The aim of this part is to find the pressure at which the lattice parameter a of LaGa2Ni (Cmmm) reaches 4.1454 Å, to within 0.0070 Å, using r2SCAN calculations in VASP. Only the settings 0, 3, 6, 9 and 12 GPa were available for the runs.

At 0 GPa, the first calculation gives 4.2299 Å. It is known that pressure usually shortens the lattice parameters. As the current value was too high, this pointed towards 3 GPa, and that run returned 4.1865 Å. From a linear estimate based on the last two runs, the target should be reached at about 5.8 GPa. Running at the nearest available setting, 6 GPa, gives 4.1483 Å. This is close enough to the target of 4.1454 Å, so the search ended after three runs.